The aim is to find, among 9 crystals of three elements, a crystal with a bulk modulus of 90.74 GPa, accepted within 2.00 GPa. Each candidate is calculated separately with MACE-MPA-0+D3(BJ), using MACE.

Earlier calculations provide the mean nearest-neighbour distance for every candidate, as shown in the following table.

```
candidate  structure  mean nearest-neighbour distance (Å)
NbBiO4          P2/c                                2.010
ZrPtS4          P2/m                                2.455
MoSeS          P-3m1                                2.451
Zn5HgS6         P3m1                                2.346
MgSn3O4         Pmm2                                2.113
Al2SbP           R3m                                2.426
HfTiI8            C2                                2.711
Sb2SeS2         Pnma                                2.570
In4Sb3P        P-43m                                2.678
```

In earlier results for crystals of three elements, the bulk modulus mostly falls as the mean nearest-neighbour distance rises, so that a larger mean nearest-neighbour distance goes with a lower bulk modulus. The candidates are chosen accordingly. The first candidate is HfTiI8, with a calculated bulk modulus of 10.42 GPa. Because the value is too low, the search turns to MgSn3O4, which has a smaller mean nearest-neighbour distance (2.113 Å). The calculation gives 46.60 GPa. Since the value is too low, a candidate with a smaller mean nearest-neighbour distance is chosen next. This is NbBiO4, whose mean nearest-neighbour distance is 2.010 Å, and its result is 144.25 GPa. With the results at hand and the rule that steered the search, a suitable crystal would have a mean nearest-neighbour distance somewhere between 2.010 Å and 2.113 Å. Among the candidates not yet tried, none lies in that range, and the search is closed after three runs. For reference, the closest value found was 46.60 GPa, obtained for MgSn3O4.